Density of ZnS (zinc blende) as a function of share of Zn replaced by Hg

The question addressed here is which share of Zn replaced by Hg gives ZnS (zinc blende) a density of 5.11 g/cm³, with a tolerance of 0.20 g/cm³. The answer is obtained from Stillinger-Weber calculations in LAMMPS 22 Jul 2025. Calculations are available only at the following settings: 0, 25, 50, 75 and 100 %.

The first run, at 50 %, gives 6.14 g/cm³. The result lies above the target. To establish which way the value moves, a further run is made at 75 %. It yields 6.95 g/cm³. Fitting a straight line to the two most recent runs gives an estimate of about 18 %. The nearest setting that can be used is 25 %, where the result is 5.15 g/cm³. This value agrees with the target of 5.11 g/cm³ within the tolerance, so no further run is required.